## Search for the share of Ir replaced by Co that gives InFe3Ir4 (Pmmm) the wanted volume per atom

For InFe3Ir4 (Pmmm), the share of Ir replaced by Co was sought at which the calculated volume per atom equals 11.9 Å³ within 0.1 Å³. All runs used PBEsol in the unnamed plane-wave code. At 0, 25, 50, 75 and 100 %, and at no other setting, runs could be performed.

A value of 14.1 Å³ is obtained in the first run, at 0 %. The first run was made at one end of the available range, and its result was too high. Only settings on one side of it therefore remain, and the next run uses 50 %, which gives 13.1 Å³. Still short of the target, the search continues further on at 75 %, where the result is 12.5 Å³. A straight line through the last two runs reaches the target at about 100 %. The nearest available setting is 100 %, which gives 11.9 Å³. This lies within the tolerance, so the search ends here.